The band gap of WMo3Se3S5 (Cm) depends on the biaxial strain in the (100) plane. We seek the setting that gives 0.648 eV, within 0.005 eV, using calculations with PBE+D3(BJ) in the unnamed code. Only the settings 0, +0.8, +1.6 and +2.4 % may be used for runs. Intermediate values are not accessible.

A first calculation at 0 % gives a value of 0.743 eV. The first run was made at the extreme setting, and the value obtained is too high. Only settings on one side remain, so +0.8 % is taken next. It gives 0.729 eV. We have moved the right way but have not yet gone far enough. A run at +1.6 % gives 0.715 eV. The change was in the right sense but too small. The next run is therefore made further on, at +2.4 %, and gives 0.645 eV. This lies within the tolerance of the target, and the search ends here after four runs. For reference, interpolation between the runs gives about +2.366 % as the setting for exactly 0.648 eV.

For reference, the table below lists every run described above, in the order in which it was made.

| strain (%) | band gap (eV) |
|---|---|
| 0 | 0.743 |
| 0.8 | 0.729 |
| 1.6 | 0.715 |
| 2.4 | 0.645 |